At which strain along [100] under uniaxial stress does the uniaxial stress of Al3CoPtIr (P4mm) reach -3.765 GPa, within 0.300 GPa? We answer this with PBEsol calculations in VASP 6.6.1. Runs are restricted to -1.6, -0.8, +0.8 and +1.6 %, and no other settings can be requested.

At +1.6 %, the calculation gives 2.327 GPa. The current result is too high, and more stretching needs more tensile stress. The search therefore moves to -0.8 % and obtains -1.728 GPa. The last two runs, joined by a straight line, point to about -2.01 %. The closest setting we can use is -1.6 %, giving -3.965 GPa. The result lies within the tolerance, and the search ends after three runs.

The table below lists all runs described above, in the order in which they were made.

| strain (%) | uniaxial stress (GPa) |
|---|---|
| 1.6 | 2.327 |
| -0.8 | -1.728 |
| -1.6 | -3.965 |